Among 11 crystals of four elements, the task is to find one with a volume per atom of 30.49 Å³, within 0.70 Å³. The volume per atom is calculated with rSCAN in GPAW 26.7.0, one candidate at a time. The table below lists the mean atomic mass of each candidate, which is already known.

```
candidate            mean atomic mass (u)
AlBPN (P3m1)                           21
Ta3Nb3As4C2 (P-3m1)                    95
Al6SbAs2P3 (P3m1)                      44
GaIn2Sb2As (P3m1)                     103
SrAl2B2S7 (R32)                        32
GaBPN (P3m1)                           31
GaBSbP (P3m1)                          58
Ta3Nb3C2N4 (P-3m1)                     75
Mg4SiSnO8 (F-43m)                      27
InBPN (P3m1)                           43
AlGa2BN4 (Pm)                          29
```

The selection is guided by a trend seen in earlier results for crystals of four elements: a higher mean atomic mass mostly comes with a larger volume per atom.

The first candidate is Ta3Nb3As4C2, and its volume per atom comes out at 15.45 Å³. Since the value is too low, the next choice is GaIn2Sb2As, with a higher mean atomic mass of 103 u. The result is 30.80 Å³. With this result, the search for a crystal near 30.49 Å³ is complete.